The formation energy across crystals that contain niobium and the search for a match

Among 17 crystals that contain niobium, we look for one with a formation energy of −0.625 eV/atom, within 0.070 eV/atom, calculating the formation energy with PBE in SIESTA 5.4.2 for one candidate at a time.

Each candidate's volume per atom is already available from earlier calculations, and we list these values here.

```
candidate           volume per atom (Å³)
TiNbAl5Mo (P4/mmm)                  16.1
Ti4NbN5 (R-3m)                       9.9
NbVAsP (Imm2)                       15.7
TaNbRe2 (C2/m)                      16.4
NbV2N3 (P-62m)                      10.2
TaNbC2 (P3m1)                       11.3
Ti2Nb3CN4 (Immm)                    10.5
NbWCO (P3m1)                        12.9
Ta2NbCN2 (Cm)                       11.8
Nb3Sb (Pm-3n)                       18.7
Nb3Zn (Pmm2)                        17.5
Ba2NbBiO6 (P4/mmm)                  16.3
TiNbAl5W (P4/mmm)                   16.1
TiNbCr2N2 (P4mm)                    10.9
Ta5NbC6 (P-6)                       12.3
TaNb4C2N3 (Pm)                      11.2
NbSi2 (I4/mmm)                      14.9
```

For crystals that contain niobium, earlier results indicate that the formation energy is mostly higher where the volume per atom is larger. We rely on this when choosing candidates.

The search starts with Nb3Sb, which gives −0.257 eV/atom. The value lies above the target, so we move to Nb3Zn, whose smaller volume per atom of 17.5 Å³ should help. It gives 0.085 eV/atom. Contrary to the rule of thumb, Nb3Zn takes us further from the target. The volume per atom evidently does not decide everything, and the search goes on. To bring the result down, we pick a crystal with a smaller volume per atom, namely NbSi2 (14.9 Å³), and obtain −0.468 eV/atom. Being above the target, this calls for a candidate with a smaller volume per atom. NbWCO, at 12.9 Å³, gives −0.581 eV/atom. This is close enough to −0.625 eV/atom to satisfy the tolerance, and we take this crystal as the result.